Which crystal has a maximum zone-centre phonon frequency without LO shift of 219.50 cm⁻¹, within 20.00 cm⁻¹? There are 13 crystals of three elements to choose from. We calculate the maximum zone-centre phonon frequency without LO shift for one at a time, with PET-MAD-S 1.6 in UPET 0.3.1.

Start with what is known. Earlier calculations give the following volumes per atom for the candidates.

| candidate | volume per atom (Å³) |
|---|---|
| Ru2AsP (Pmn2_1) | 14.4 |
| GeSn5C2 (R3m) | 22.2 |
| AuAsF4 (Cmmm) | 16.3 |
| Y4P2Te3 (P-43m) | 36.2 |
| RbNa3F4 (Cmmm) | 14.9 |
| In4AsN3 (P-43m) | 18.3 |
| ZrSnSe4 (P-4m2) | 25.7 |
| Hf5GeN8 (R-3m) | 12.6 |
| Ga5SbAs6 (P31m) | 24.7 |
| BaPb2As2 (P-3m1) | 32.8 |
| Ta3VO10 (Amm2) | 16.3 |
| Nb8AsP7 (C2) | 16.2 |
| LaAlSe3 (R-3c) | 23.9 |

To choose, we look at earlier results for crystals of three elements. There, a lower maximum zone-centre phonon frequency without LO shift mostly goes with a larger volume per atom.

For LaAlSe3, the first candidate, we get 317.93 cm⁻¹. This is too high. So we pick a crystal with a larger volume per atom: ZrSnSe4, with 25.7 Å³. It gives 236.16 cm⁻¹. So this is the crystal we wanted. The search took two runs.